To find the share of Se replaced by S giving Sn3PbSe4 (Pm-3m) a lattice parameter a of 5.962 Å (tolerance 0.010 Å), a series of r2SCAN calculations was carried out in VASP. Runs can be carried out at 0, 25, 50, 75 and 100 %, and nowhere in between.

At 75 %, the first calculation gives 5.909 Å. This lies below the target. To establish the direction, a second run is carried out at 100 %, which gives 5.854 Å. The last two runs, joined by a straight line, reach the target at approximately 51 %. The next run is therefore at 50 %, which gives 5.962 Å. This lies within the tolerance, so the search ends here.